At which biaxial strain in the (001) plane does BaNi2AsP (I4mm) have a mean nearest-neighbour distance of 2.492 Å, within 0.001 Å? To be answered by PET-MAD-S 1.6 calculations in UPET 0.3.1. Runs are available only at -0.5, 0, +0.5 and +1 %.

Initial setting 0 %, result 2.485 Å. Value so far is too low. Since stretching a crystal usually moves its atoms apart, the next setting is +1 %, which gives 2.492 Å. The result is close enough to 2.492 Å. Search ends.